For Mg2InAu (Pmm2), we search for the biaxial strain in the (010) plane that brings the density to 6.90 g/cm³. A result within 0.02 g/cm³ counts as a match. The method is PBE, and the program is VASP 6.6.1. The runs are limited to -2, -1, 0, +1 and +2 %.

The first run is at 0 %. It gives 7.08 g/cm³. The value so far is too high. We know that stretching a crystal usually lowers its density. So the next run used +2 %. It gave 6.90 g/cm³. This is within the tolerance of the target, so the search ends.